Among 10 crystals of space group R-3 that contain oxygen, one with an elastic constant C33 of 190.4 GPa, within 5.0 GPa, is sought. Calculations with MACE-MPA-0 in MACE are run one candidate at a time.

The volume per atom of every candidate is known from earlier calculations. We list them below.

| candidate | volume per atom (Å³) |
|---|---|
| MgHfO3 | 11.81 |
| ScInBi2O6 | 14.95 |
| Ba2LaRuO6 | 16.12 |
| CdCuC2O6 | 10.82 |
| Na2NbOsO6 | 11.96 |
| ZnGeO3 | 10.33 |
| Li2TaAsO6 | 10.00 |
| ZnSiO3 | 9.33 |
| ZnSnO3 | 11.89 |
| Ba2LaSbO6 | 16.61 |

Earlier results for crystals of space group R-3 that contain oxygen show a trend. Those with a larger volume per atom mostly have a lower elastic constant C33. We use this to guide the choice.

For Li2TaAsO6, the first candidate, the calculated elastic constant C33 is 278.6 GPa.

Too high. A crystal with a larger volume per atom is next. ScInBi2O6 has 14.95 Å³ and gives 139.2 GPa.

Since the value is too low, we move to a smaller volume per atom. The candidate is Na2NbOsO6 (11.96 Å³), which gives 189.4 GPa.

This crystal meets the target. The search took three runs.